This section searches 8 crystals that contain zinc for a longitudinal speed of sound of 4.827 km/s, with a tolerance of 0.100 km/s. We compute the longitudinal speed of sound of one candidate after another with MACE-MPA-0 in MACE 0.3.16.

For every candidate the mean atomic mass is already known. The table gives it.

\begin{tabular}{lrr}
\hline
candidate & structure & mean atomic mass (u) \\
\hline
ZnCdW2O8 & P2 & 56.12 \\
MgZnAl4S8 & F-43m & 32.44 \\
MgHf2ZnO6 & R3 & 54.27 \\
ZnCdHg2S4 & P-42m & 88.40 \\
ZnSn4Te5 & I4/mmm & 117.82 \\
Zn2SiGeP4 & Pc & 44.42 \\
MgZnO2 & P-4m2 & 30.42 \\
Zn4Te2SeS & Pmm2 & 78.47 \\
\hline
\end{tabular}

The choice of the next candidate follows a trend seen in earlier results for crystals that contain zinc: a higher mean atomic mass mostly comes with a lower longitudinal speed of sound.

We begin with ZnCdHg2S4, which gives 3.622 km/s. The value lies below the target. We therefore choose ZnCdW2O8, with a lower mean atomic mass of 56.12 u, and obtain 4.772 km/s. Here the result agrees with the target of 4.827 km/s, which identifies this crystal as the one sought.